A wanted band gap among crystals with the zinc-blende structure

Question: which of 12 crystals with the zinc-blende structure reaches a band gap of 3.904 eV, within 0.100 eV? I answer it one calculation at a time, with HSEsol in VASP 6.6.1. The geometries come from an earlier PBEsol relaxation.

Each candidate with its known mean atomic mass:

```
candidate,mean atomic mass (u)
CdTe,120.00
CdSe,95.69
BeS,20.54
SiSn,73.40
CdO,64.20
TiGe,60.25
CdS,72.23
MgSe,51.64
GdS,94.66
BiAs,141.95
HgTe,164.09
HgSe,139.78
```

Among crystals with the zinc-blende structure, a higher mean atomic mass has mostly gone with a smaller band gap in earlier results. This guides my choice.

SiSn comes first. It gives 1.052 eV.

Too low a result was obtained, and the next candidate, BeS, was picked for its lower mean atomic mass of 20.54 u. Its result is 3.944 eV.

That matches 3.904 eV, so the search ends here.